# Matching a required volume per atom within crystals of three elements

The task in this entry is to find, among 11 crystals of three elements, one whose volume per atom is 25.4 Å³ within 0.5 Å³. Each candidate is calculated separately with PBE in VASP 6.6.1. The mean atomic mass of each candidate is already known and is listed below.

```
candidate,mean atomic mass (u)
Al3SiSe (P3m1),37.6
Al6NiPd5 (P4/mmm),62.7
MgZn4Te (P-3m1),68.9
SiBBr (R3m),39.6
In5PtCl (P4/mmm),114.9
GeSn3Te4 (P4/mmm),117.4
TlMoS2 (P4/mmm),91.1
SmBiH3 (P4/mmm),72.5
ScAl3As4 (P-43m),53.2
LiCrF3 (cubic perovskite),23.2
TiCl2F (C2/m),34.4
```

In earlier results for crystals of three elements, crystals with a higher mean atomic mass mostly had a larger volume per atom. I rely on this when picking the next candidate.

TiCl2F comes first and gives 21.7 Å³. Too low. I therefore pick ScAl3As4, whose mean atomic mass is higher at 53.2 u, and obtain 25.3 Å³. This is the crystal I was looking for.